Suppose we need Cr2AgTe4 (spinel) with a strain normal to the plane of -1.3 %, within 0.1 %. Which biaxial strain in the (001) plane achieves this? Calculations with PBEsol in VASP will tell. Calculations are available only at the following settings: -1, -0.5, +0.5 and +1 %.

To start, we try -0.5 %, which gives 0.7 %. So far the result is too high. We know that a crystal that is stretched in a plane usually gets thinner across it. Following that, the next run uses +1 % and yields -1.3 %. Since this result is within the tolerance of the target, no further run is needed.